A target density among crystals that contain tin

Which of 9 crystals that contain tin reaches a density of 5.063 g/cm³, within 0.080 g/cm³? r2SCAN+D3(BJ)-ATM+SOC calculations in the unnamed plane-wave code test one candidate at a time. Known mean atomic mass of the candidates:

| candidate | structure | mean atomic mass (u) |
|---|---|---|
| Ca2HgSn | I4/mmm | 100 |
| Sr2HgSn | I4/mmm | 124 |
| PtSnS4 | P2/m | 74 |
| SrCaHgSn | I-4m2 | 112 |
| PtSn3S8 | P-3m1 | 67 |
| SnS2 | CdI2 type | 61 |
| Pt3SnS8 | P-3m1 | 80 |
| MoSn3S8 | P-6m2 | 59 |
| Au5Sn | R32 | 184 |

For crystals that contain tin, earlier results suggest that the density is mostly higher where the mean atomic mass is higher, so the choice follows the mean atomic mass.

First candidate: Pt3SnS8, with a density of 6.592 g/cm³. To come down, the next choice is PtSn3S8, whose mean atomic mass of 67 u is lower. It gives 5.055 g/cm³. This crystal is the one the search was looking for.